# Tuning the density of AlN (wurtzite) by biaxial strain in the (0001) plane

Looking for the biaxial strain in the (0001) plane that gives AlN (wurtzite) a density of 3.289 g/cm³ (within 0.005 g/cm³). Using PBEsol in the unnamed plane-wave code. Settings are limited to -0.75, 0, +0.75 and +1.5 %. Other values cannot be run.

At 0 % the value is 3.253 g/cm³.

The result is too low. From physics, stretching a crystal usually lowers its density. So the search goes to -0.75 %. It gives 3.288 g/cm³.

This is within the tolerance of the target. The search ends.